LuVO4 (I4_1/a): finding the share of O replaced by Se that gives the wanted distance to the site's neighbours

For LuVO4 (I4_1/a), which share of O replaced by Se gives a distance to the site's neighbours of 2.2611 Å? A result within 0.0080 Å counts. We find out with r2SCAN+D3(BJ) in the unnamed plane-wave code. Pick from 0, 3.12, 6.25 and 12.5 %. Those are the only settings we can run.

The first try is at 0 %, and it gives 1.7219 Å. Since the first setting was at the end of the list and gave a value that is too low, the remaining settings all lie on one side. We take 6.25 %. The result is 2.2438 Å. Right direction, not far enough. We continue to 12.5 % and get 2.2630 Å. The search ends here, after three runs, since this result meets the target within the tolerance. To hit exactly 2.2611 Å, interpolation between the runs suggests about 11.88 %.